**Choosing among crystals that contain selenium by band gap**

We search 11 crystals that contain selenium for a band gap of 1.03 eV, with a tolerance of 0.07 eV, calculating one candidate at a time with PBEsol in GPAW 26.7.0. The crystal structures had been relaxed with r2SCAN before these calculations were carried out. The mean atomic mass needs no calculation, as it is known for all candidates. It is shown in the table below.

| candidate | structure | mean atomic mass (u) |
|---|---|---|
| VCu3Se3S | R3m | 63.82 |
| ZnCd3PbTe4Se | C222 | 119.92 |
| Si2Sn2Se7S | P1 | 73.20 |
| CuAg2AsSe4 | I-4 | 83.76 |
| ZnSe | zinc blende | 72.18 |
| Hg4TeSeS2 | Amm2 | 134.13 |
| Cd2TeSe | P4/nmm | 107.85 |
| Hg2SeS | P3m1 | 128.05 |
| Zr2SeS | Imm2 | 73.37 |
| Zn4TeSe2S | P-42m | 72.39 |
| CaMg5Se6 | Cm | 52.95 |

In earlier results for crystals that contain selenium, crystals with a higher mean atomic mass have usually had a smaller band gap. The search makes use of this trend.

The first candidate is ZnSe, whose band gap comes out at 1.21 eV. To bring the value down, we pick a crystal with a higher mean atomic mass: Zr2SeS, at 73.37 u. This gives 0.00 eV. Since the value is too low, we try Zn4TeSe2S, whose mean atomic mass is lower at 72.39 u. The result is 1.01 eV. That is within the tolerance, so the search ends here after three runs.